## Screening crystals that contain gallium by band gap: a guide for beginners

In this example we have 12 crystals that contain gallium and want to find one whose band gap is 1.897 eV, within 0.100 eV. The band gap is calculated for one candidate at a time, using r2SCAN in VASP. Earlier calculations have already provided the mean nearest-neighbour distance for every candidate, as shown in the table below.

| candidate | mean nearest-neighbour distance (Å) |
|---|---|
| AlGa2N3 (Immm) | 2.0642 |
| Ga3InAs4 (Pmm2) | 2.4761 |
| Y2GaIn3N6 (Cm) | 2.1116 |
| GaIn4Sb4As (R-3m) | 2.9201 |
| BaLi3GaTe4 (P-43m) | 2.8201 |
| Ga2Au2TeS3 (C2) | 2.3626 |
| Al3Ga2InP6 (P31m) | 2.3785 |
| KGaS2 (I-42d) | 2.4994 |
| Ga4TeSeS2 (Fmm2) | 2.5311 |
| Sc2GaN3 (P3m1) | 2.0312 |
| ZrGa3 (I4/mmm) | 2.7957 |
| Al3GaIn2Sb3As3 (Cm) | 2.5651 |

We can let earlier results guide the search. Among crystals that contain gallium, those with a larger mean nearest-neighbour distance have mostly shown a smaller band gap.

For Al3GaIn2Sb3As3, the first candidate, the result is 0.234 eV. This is too low, so we next try a crystal with a smaller mean nearest-neighbour distance: Y2GaIn3N6, whose mean nearest-neighbour distance is 2.1116 Å. It gives 1.179 eV. The result is too low. Following our rule, we turn to Sc2GaN3, which has a smaller mean nearest-neighbour distance of 2.0312 Å, and obtain 2.645 eV. From a linear estimate based on the last two results, the target lies at a mean nearest-neighbour distance of about 2.0722 Å. Among those left, AlGa2N3 is nearest (2.0642 Å) and gives 1.929 eV. That is close enough to 1.897 eV, which makes this crystal the one we wanted. We needed four runs to find it.